Search for a given mean nearest-neighbour distance among crystals of space group Pmn2_1 that contain sulfur

Among 10 crystals of space group Pmn2_1 that contain sulfur, one with a mean nearest-neighbour distance of 2.488 Å, within 0.030 Å, was sought. Candidates were calculated one after another with SevenNet-l3i5, using SevenNet. The candidates are listed below with their known mean atomic mass.

| candidate | mean atomic mass (u) |
|---|---|
| CaSO4 | 22.69 |
| MnCu2GeS4 | 47.86 |
| GaCd2AgS4 | 66.33 |
| InAgS2 | 71.70 |
| Co2CS | 40.48 |
| HgSO4 | 49.44 |
| MnCdS2 | 57.87 |
| CdCu2SiS4 | 49.48 |
| PbSO4 | 50.54 |
| Ca2Zr2SO5 | 37.47 |

Earlier results for crystals of space group Pmn2_1 that contain sulfur showed that those with a higher mean atomic mass mostly had a larger mean nearest-neighbour distance, and this guided the choice of candidates.

The calculation for PbSO4, the starting candidate, gave 1.660 Å. Since the value fell short of the target, the next candidate was InAgS2, with a higher mean atomic mass of 71.70 u. Its result was 2.469 Å. With this result the crystal sought was found, and no further candidates were calculated.